To find the biaxial strain in its plane that brings the maximum zone-centre phonon frequency without LO shift of BiSbTe2S (single layer) to 219 cm⁻¹ within 1 cm⁻¹, runs with PBEsol in VASP are made at several settings. Runs could be performed at 0, +1.5, +3 and +4.5 % and at no other settings.

The search begins at 0 %, which gives 231 cm⁻¹. With the first run placed at the extreme end of the range and its result too high, the search could only move in one direction. +3 % was therefore tried next, giving 219 cm⁻¹. The result falls within the tolerance, which concluded the search.